# Target strain normal to the plane of GaAlAs2 (P-4m2): determination of the biaxial strain in the (001) plane

Target: a strain normal to the plane of 1.22 % for GaAlAs2 (P-4m2), within 0.20 %, set by biaxial strain in the (001) plane. Runs use PET-OMat-S in UPET 0.3.1. The choice of setting is restricted to -2, -1, +1 and +2 %.

First run: −1 %, with 0.89 %.

The current value is too low. It is known that a crystal that is stretched in a plane usually gets thinner across it, so the search moves to −2 % and obtains 1.77 %.

Between the neighbouring settings −2 % and −1 %, the results pass the target 1.22 % without either coming within the tolerance. Setting −1 % comes closest, with 0.89 %. By linear interpolation the target would be reached at about −1.4 %.